For Ti3VSi4 (Pmmm), the task is to find the strain along [100] under uniaxial stress at which the transverse strain equals −0.5 % to within 0.1 %. The runs below are PET-OMat-S calculations done in UPET. The set of allowed settings is limited to -2.4, -1.2, +1.2 and +2.4 %.

The first run, at −2.4 %, gives 1.0 %.

To correct a value that is too high, we use the fact that a crystal that is stretched in one direction usually shrinks across it. This leads to +1.2 %, and the run gives −0.5 %. That is close enough to −0.5 %, and no further runs are needed.